Mn4HgPb (P-6m2): biaxial strain in the (10-10) plane required for a target mean nearest-neighbour distance

Runs with PBEsol in SIESTA 5.4.2 are used to locate the biaxial strain in the (10-10) plane at which the mean nearest-neighbour distance of Mn4HgPb (P-6m2) equals 2.6075 Å, within 0.0020 Å. Available settings for the runs: -2.4, -1.2, 0, +1.2 and +2.4 %. No other values can be run.

The first calculation, at -2.4 %, yields 2.5900 Å. The value is too low. Stretching a crystal usually moves its atoms apart, so the search moves to -1.2 %, which gives 2.5976 Å. From a linear estimate through the last two points, the target lies at about +0.4 %. The nearest setting available is 0 %, which gives 2.6064 Å. That meets the target 2.6075 Å within tolerance. Search stopped after three runs.